Which of 8 crystals of space group Pmm2 that contain nitrogen has a density of states near the Fermi level of 0.524 states/eV per atom, within 0.009 states/eV per atom? The density of states near the Fermi level is calculated with rev-vdW-DF2 in VASP 6.6.1 for one candidate at a time. Previously calculated mean nearest-neighbour distances of the candidates are as follows.

| candidate | mean nearest-neighbour distance (Å) |
|---|---|
| WMoN2 | 2.17 |
| AlB3Sb2N2 | 1.70 |
| ScB3N4 | 1.52 |
| AlGaSbN | 2.15 |
| GaBSb2N4 | 1.76 |
| B3SbN4 | 1.49 |
| Al2B2AsN3 | 1.64 |
| InB3N4 | 1.53 |

For crystals of space group Pmm2 that contain nitrogen, earlier results indicate that mean nearest-neighbour distances and densities of states near the Fermi level mostly rise together. Candidates are chosen accordingly.

Starting with GaBSb2N4, the calculation gives 0.336 states/eV per atom.

Below target. AlGaSbN, whose mean nearest-neighbour distance is larger at 2.15 Å, gives 0.306 states/eV per atom.

The value for AlGaSbN departs from the target, against expectation from mean nearest-neighbour distance. Other factors matter. The search continues. Since the value lies below the target, WMoN2 is chosen next for its larger mean nearest-neighbour distance of 2.17 Å. It yields 0.529 states/eV per atom.

This crystal is the one sought. Search complete.